Search among crystals of two elements for a target minimum direct gap

The aim is to find, among 9 crystals of two elements, one with a minimum direct gap of 2.0 eV, within 0.1 eV. Candidates are calculated one at a time with PBEsol+SOC in Elk 10.4.9. Structures used here come from an earlier relaxation with PBEsol.

Below, the known mean atomic mass is given for each candidate.

```
candidate             mean atomic mass (u)
MgS (rock salt)                         28
NaBr (rock salt)                        51
NaI (rock salt)                         75
BeO (zinc blende)                       13
NaCl (rock salt)                        29
SiC (zinc blende)                       20
Ca2Si (antifluorite)                    36
BaS (rock salt)                         85
BeTe (zinc blende)                      68
```

In earlier results for crystals of two elements, crystals with a higher mean atomic mass mostly show a smaller minimum direct gap, and the candidates are chosen accordingly. BeTe is the first candidate. Its minimum direct gap is 3.3 eV. Since the result is too high, BaS is chosen for its higher mean atomic mass (85 u). It gives 2.0 eV. Here the result falls within the tolerance, identifying this crystal as the one looked for.